Find one of 13 crystals of space group Pmm2 whose formation energy is -1.12 eV/atom, within 0.10 eV/atom. You compute the candidates one after another using SevenNet-0 in SevenNet. Here is the known mean atomic mass of each candidate.

```
candidate	mean atomic mass (u)
LiTi2AlO6	22.57
Zn8Te3Se3S2	75.43
Ta3NbS10	68.31
NiAu2Pd3Sn2	126.16
MgHf2Ti	107.29
MgZn2S3	41.87
NiCu5AgPt	84.92
ZnCd2TeSeS	88.14
KZr2BiO6	52.65
K2In2TeSO2	62.44
In4Co5NiAgPd	85.58
Mg2Hg2Te3Se	113.95
CrMoN2	43.99
```

The choice follows a trend from earlier results for crystals of space group Pmm2. Where the mean atomic mass is higher, the formation energy is mostly higher as well.

You start with Zn8Te3Se3S2, which gives -0.44 eV/atom. To bring the value down, you take KZr2BiO6, with a lower mean atomic mass (52.65 u), and obtain -2.59 eV/atom. A straight line through the two latest results reaches the target at a mean atomic mass of about 68.23 u. The best match left is Ta3NbS10 (68.31 u), and it yields -0.68 eV/atom. A straight line through the last two results puts the target at a mean atomic mass of about 64.70 u. Of the candidates left, K2In2TeSO2 comes nearest with 62.44 u, and it gives -1.07 eV/atom. The value is close enough to -1.12 eV/atom, so this crystal is the answer.